The candidates are 13 crystals of three elements. The goal is an effective electron mass of 2.5 mₑ, within 0.1 mₑ. Each candidate is calculated separately with PBE in GPAW. Each candidate has a minimum direct gap from earlier calculations. These values are collected in the following table.

```
candidate,minimum direct gap (eV)
Al2InP3 (P3m1),1.752
CaReH9 (P6_3/mmc),3.242
Al4SbAs3 (Amm2),0.747
Na3BrCl2 (P-6m2),3.897
RuOsAs4 (P2/m),0.769
Tl3ICl2 (P-6m2),2.050
SiSn3O8 (Immm),1.278
RbReO4 (I4_1/a),4.322
MnCO3 (R-3c),2.437
TiSi3O8 (P2/m),1.217
RbAgI2 (P-3m1),2.243
PtSn3S8 (R-3m),1.138
TaSbO4 (Cmmm),1.026
```

Earlier results for crystals of three elements show that those with a larger minimum direct gap mostly have a larger effective electron mass. This guides the choice of candidates.

The first calculation is for Tl3ICl2. The effective electron mass is 0.3 mₑ. The value falls short of the target. A crystal with a larger minimum direct gap is chosen next: RbReO4, at 4.322 eV. It gives 2.5 mₑ. This crystal is the one that was looked for. The search ends here.